**Screening silver-doped crystals by substitution energy**

We look for a crystal with a substitution energy of 1.27 eV within 0.20 eV among 15 silver-doped crystals. Each candidate gets its own PBEsol calculation in VASP. For each candidate, the table gives the distance to the site's neighbours known from earlier calculations.

```
candidate  crystal structure                      defect  mean distance to neighbours (Å)
Pd                       fcc  Ag-doped, cell of 27 atoms                             2.75
ZrNi2            cubic Laves  Ag-doped, cell of 24 atoms                             2.52
MgZnO2                  P3m1  Ag-doped, cell of 32 atoms                             2.18
HfZnCu2S4                I-4  Ag-doped, cell of 32 atoms                             2.47
RbNaH2O2                  Pm  Ag-doped, cell of 36 atoms                             2.16
NaF                rock salt  Ag-doped, cell of 32 atoms                             2.41
ZnSnP2                 I-42d  Ag-doped, cell of 32 atoms                             2.42
MgGaAu                 P-62m  Ag-doped, cell of 27 atoms                             2.74
Mg3Zn5O8                P3m1  Ag-doped, cell of 48 atoms                             2.21
ScAuSi                 P-6m2  Ag-doped, cell of 24 atoms                             2.49
Na2Ta4O11               R-3c  Ag-doped, cell of 34 atoms                             2.63
Cu3AsS4                P-43m  Ag-doped, cell of 32 atoms                             2.45
Li2CdAu              Heusler  Ag-doped, cell of 32 atoms                             2.65
SrIr2            cubic Laves  Ag-doped, cell of 24 atoms                             2.80
CdSnP2                   R3m  Ag-doped, cell of 28 atoms                             2.41
```

Among silver-doped crystals, a larger distance to the site's neighbours mostly goes with a lower substitution energy, according to earlier results. This guides our choice of candidates. The search begins with Ag-doped Mg3Zn5O8 and obtains 3.84 eV. The value lies above the target, so the next candidate has a larger distance to the site's neighbours: Ag-doped ZrNi2 at 2.52 Å, giving 1.31 eV. With this the target 1.27 eV is reached, and this crystal is our answer. The search uses two runs.